Which of 10 crystals of space group I-4m2 has a net spin moment per atom of 0.126 μB, within 0.020 μB? We calculate the net spin moment per atom with PBE in CP2K 2026.2, one candidate at a time. The following table shows the density of states near the Fermi level for all candidates, known from earlier calculations.

```
candidate,DOS within 0.2 eV of the Fermi level (states/eV per atom)
ZrCoNiSi2,0.5
TiVO4,0.5
TiTaO4,0.7
NbMnO4,0.2
CdCo2O3,0.5
HfCoNiSi2,0.5
CdCu2O3,0.0
HfTiCoSi2,0.7
FeNiB2,0.5
TiNbO4,0.6
```

For crystals of space group I-4m2, a higher density of states near the Fermi level mostly goes with a smaller net spin moment per atom, according to earlier results. This helps us decide which candidate to try. The first candidate is ZrCoNiSi2, and its net spin moment per atom comes out as 0.189 μB. The value is too high, so we choose TiNbO4, which has a higher density of states near the Fermi level of 0.6 states/eV per atom. The calculation gives 0.117 μB. We have found it: TiNbO4, with 0.117 μB, after two runs.